The goal is a mean nearest-neighbour distance of 2.3019 Å for YSc2InN4 (I-4m2), within 0.0030 Å. We vary the biaxial strain in the (110) plane and calculate each setting with PBE in VASP 6.6.1. We can run the calculations only at -1.2, 0, +1.2 and +2.4 %.

Starting at 0 %, we obtain 2.2637 Å. With the value too low, we turn to +2.4 %, because stretching a crystal usually moves its atoms apart. This run gives 2.3023 Å. This meets the target of 2.3019 Å within the tolerance, which ends the search after two runs.